### Finding the pressure that gives Al3As2P (P3m1) its wanted volume per atom

Which pressure gives Al3As2P (P3m1) a volume per atom of 20.4 Å³, within 0.1 Å³, is the question here, and calculations with GFN1-xTB in tblite settle it. Only the settings 0, 1, 2, 3 and 4 GPa enter the calculations, so the answer must come from among them.

At 0 GPa, the first calculation yields 21.5 Å³.

The current result is too high, and pressure lowers the volume per atom. The next run therefore uses 1 GPa and yields 21.2 Å³.

The two most recent runs define a straight line that meets the target at about 3.7 GPa. The run at 4 GPa, the nearest available setting, gives 20.4 Å³.

This meets the target of 20.4 Å³ within the tolerance, so no further runs are needed.